Finding the biaxial strain in the (0001) plane that gives ZrHf (WC type) a chosen in-plane stress

The question is which biaxial strain in the (0001) plane gives ZrHf (WC type) an in-plane stress of 4.25 GPa, with a tolerance of 0.50 GPa. Runs with PBEsol in SIESTA settle it. We can run the calculation only at -3, -1.5, +1.5 and +3 %.

The first run, at −1.5 %, gives −3.00 GPa. The value so far is too low. Since more stretching needs more tensile stress, the next run moves to +3 %, which gives 5.25 GPa. The target lies between the results at −1.5 % and at +3 %, so we run next at +1.5 %, between the two. It gives 2.77 GPa. The settings +1.5 % and +3 % are neighbours, and the target 4.25 GPa lies between their results, yet neither result falls within the tolerance. The closer of the two is +3 %, with 5.25 GPa. A straight line between the two results reaches the target at about +2.4 %.